### Which of the films that contain silicon has the wanted ionisation energy

The goal is an ionisation energy of 4.868 eV, with a tolerance of 0.100 eV, among 12 films that contain silicon. We work through them one by one with HSE06@PBE calculations in GPAW. One thing to keep in mind: the structures were relaxed beforehand with a different method, r2SCAN.

Each candidate's band gap is already known from earlier calculations, and the table shows them.

| candidate | crystal structure | film | band gap (eV) |
|---|---|---|---|
| MgSiN2(010) | Pna2_1 | 6.5 Å | 4.0 |
| SiO2(010) | Cc | 13.1 Å | 3.7 |
| NaLiSiH6(110) | F-43m | 10.0 Å | 2.9 |
| Si3Ge2(001) | C2/m | 5.4 Å, H-capped | 3.0 |
| ZnSiN2(100) | Pna2_1 | 5.2 Å | 3.6 |
| SiGe3(100) | C2/m | 6.5 Å, H-capped | 1.8 |
| Mg2Si(111) | antifluorite | 3.7 Å | 1.3 |
| Li2SiO3(110) | Cmc2_1 | 9.2 Å | 6.2 |
| SiGe5(100) | I-4m2 | 4.0 Å, H-capped | 2.7 |
| ZrSiGe2O8(100) | Cmmm | 9.3 Å | 2.7 |
| MgSiO3(0001) | R-3 | 18.3 Å | 5.4 |
| CaLi2SiO4(100) | I-42m | 7.6 Å | 5.4 |

The choice is guided by earlier results for films that contain silicon, in which a larger band gap mostly came with a higher ionisation energy.

We start with NaLiSiH6(110), and its ionisation energy comes out at 5.483 eV.

The value is above the target, so we move to SiGe3(100), with its smaller band gap of 1.8 eV. It gives 4.972 eV.

Using a straight line through the two latest results, we'd want a band gap of about 1.6 eV. Among those left, Mg2Si(111) is nearest at 1.3 eV, and its result is 3.875 eV.

We've now done three runs, and it's worth stepping back. The pattern in the results, together with the search rule, points to a band gap between 1.3 eV and 1.8 eV. When we check the candidates we haven't run yet, none of them has a value there. So we stop here without a match, and the closest result remains 4.972 eV for SiGe3(100).